### Target mean nearest-neighbour distance of Al2GaInO6 (R3): search over biaxial strain in the (0001) plane

Sought: the biaxial strain in the (0001) plane at which Al2GaInO6 (R3) has a mean nearest-neighbour distance of 1.96 Å, within 0.01 Å. Calculated with PBE in VASP 6.6.1. The available settings are limited to -1.2, 0, +1.2 and +2.4 %.

The first run, at 0 %, gives 1.93 Å.

So far the result is too low, and because stretching a crystal usually moves its atoms apart, the search moves to +2.4 %: 1.96 Å. That is close enough to the target, so the search stops here.